Among 15 crystals of three elements, which one has a formation energy equal to -2.33 eV/atom, to within 0.10 eV/atom? We answer this by calculating the formation energy of candidates in turn, using r2SCAN in VASP 6.6.1. For each candidate the mean nearest-neighbour distance has been calculated before, and the values are listed in the table.

| candidate | structure | mean nearest-neighbour distance (Å) |
|---|---|---|
| RbPt2S3 | R-3m | 2.53 |
| MgTa2O6 | C2/m | 1.88 |
| ZrTa3Si4 | Cmc2_1 | 2.51 |
| Na2Ag4S3 | C2/m | 2.58 |
| InAlSb2 | C222 | 2.88 |
| Pb4Te3Se | Pmmm | 3.19 |
| HfMo2Si6 | C222 | 2.55 |
| Ta3CS2 | Amm2 | 2.23 |
| CaSnO3 | cubic perovskite | 2.18 |
| GaFe2Pt | F-43m | 2.58 |
| Pt4Se3S | Pm-3m | 2.60 |
| PdRuSi2 | Pmn2_1 | 2.41 |
| Nb2Cr3Mo | R-3m | 2.62 |
| InBSb2 | P-4m2 | 2.49 |
| HfZnBi | Pmmn | 2.94 |

In earlier results for crystals of three elements, those with a larger mean nearest-neighbour distance have mostly had a higher formation energy, so we choose candidates with this in mind.

1. For the first candidate, HfZnBi, we obtain a formation energy of 0.02 eV/atom.
2. To bring the value down, we move to CaSnO3, whose mean nearest-neighbour distance of 2.18 Å is smaller. Its result is -2.39 eV/atom.

This is the crystal we were looking for, so the search ends here.